You wanted to know which of the 12 crystals that contain nickel has a net spin moment per atom of 0.832 μB, within 0.060 μB. Since the net spin moment per atom has to be calculated for one candidate at a time, I ran them one after another with PBE in the unnamed plane-wave code. From earlier calculations, the volume per atom of each candidate is already known, as the table below shows.

| candidate | volume per atom (Å³) |
|---|---|
| NiPt3 (Cu3Au type) | 14.58 |
| MnFeNiPt (Pmm2) | 13.20 |
| MnFe2Ni (P2/m) | 10.87 |
| MnNi2Pt (Pmm2) | 12.70 |
| La2NiSnO6 (P2_1/c) | 13.27 |
| Fe2Ni5Cu (Pmmm) | 11.28 |
| Co2NiCu3Ir2 (P2) | 12.39 |
| KNiF3 (cubic perovskite) | 13.38 |
| CoNi2Pd (C2/m) | 12.16 |
| FeNi (C2/m) | 11.36 |
| FeNiCl4 (Cmmm) | 20.11 |
| Fe3CoNiPd (Amm2) | 12.21 |

The choice was guided by earlier results for crystals that contain nickel, where those with a larger volume per atom mostly have a smaller net spin moment per atom.

I started with FeNi, whose net spin moment per atom came out at 1.624 μB.

This was too high, which called for a larger volume per atom. I chose KNiF3 at 13.38 Å³, and the result was 0.000 μB.

A linear estimate from the last two results gives a volume per atom of roughly 12.35 Å³, so I took Co2NiCu3Ir2, the nearest of those left at 12.39 Å³, and got 0.561 μB.

On a straight line through the previous two points the target falls at a volume per atom of about 11.91 Å³. Taking the nearest candidate left, CoNi2Pd (12.16 Å³), gave 0.867 μB.

That matches 0.832 μB, so this crystal is the one the search was after.